At which share of Ga replaced by Al does the lattice parameter c of HfZn3Ga3 (R-3m) come to 14.169 Å, within 0.010 Å? We find out with r2SCAN+SOC in the unnamed code. The runs exist for 0, 33.3, 66.7 and 100 %, and for no other settings.

We begin with 66.7 %. This gives 14.045 Å.

Too low. To find the direction we need a second point. At 0 % the result is 14.174 Å. We are within the tolerance now, and the search stops after two runs.